The biaxial strain in the (0001) plane at which the maximum zone-centre phonon frequency without LO shift of LuTlPI (R3m) reaches 278 cm⁻¹, within 1 cm⁻¹, is sought here by calculations with PBE+D3(BJ) in VASP 6.6.1. The settings considered here are restricted to -3.6, -2.4, -1.2 and 0 %.

The search is begun at 0 %, where 263 cm⁻¹ is found. The first calculation used the setting at one end of the range and gave a value below the target. The search was accordingly restricted to the remaining side, where -2.4 % yielded 278 cm⁻¹. The target is thus reached within the tolerance, and the search was completed after two runs.